### Band gap across a set of crystals of space group Pnma

Using PBE in Quantum ESPRESSO 7.5, the band gap of 12 crystals of space group Pnma is calculated one candidate at a time until one lies within 0.2 eV of 4.7 eV.

The formation energy of each candidate, known from earlier calculations, is listed below.

| candidate | formation energy (eV/atom) |
|---|---|
| HfSO5 | -2.24 |
| CsPbBr3 | -1.42 |
| NiSi | -0.49 |
| LaTeCl | -1.99 |
| BaCO3 | -2.25 |
| ScHO2 | -2.61 |
| CuSbS2 | -0.25 |
| Li2HClO | -1.70 |
| YNi | -0.43 |
| LuInO3 | -2.52 |
| TiNiSi | -0.84 |
| In2SiO5 | -1.99 |

The choice is guided by earlier results for crystals of space group Pnma, in which a higher formation energy mostly coincides with a smaller band gap.

1. The first candidate is In2SiO5, with a band gap of 2.1 eV.
2. This lies below the target. With its lower formation energy of -2.61 eV/atom, ScHO2 is calculated next and gives 4.6 eV.

This meets the target: ScHO2, at 4.6 eV.